Which of 10 crystals of space group Pm-3m has a density of 6.77 g/cm³, within 0.20 g/cm³? The density is calculated with PBEsol in VASP 6.6.1, one candidate at a time. The table below lists the mean atomic mass of each candidate, which is already known.

```
candidate  mean atomic mass (u)
BaCa3O                     54.7
LaY3N4                     57.7
ZrV3C4                     36.5
La4Bi3Sb                  163.0
Zn4TeSe3                   78.3
Co4N                       49.9
Mg4SO3                     22.2
Pb4Te3Se                  161.3
Ca3AsN                     41.8
Ca3SnSe4                   69.4
```

Guiding the choice is a trend from earlier results for crystals of space group Pm-3m: those with a higher mean atomic mass mostly have a higher density.

The first candidate is Pb4Te3Se, and its density comes out as 8.31 g/cm³. With the value too high, Zn4TeSe3 is tried next for its lower mean atomic mass of 78.3 u. Result: 6.67 g/cm³. The search ends here, after two runs: this crystal meets the target, 6.77 g/cm³.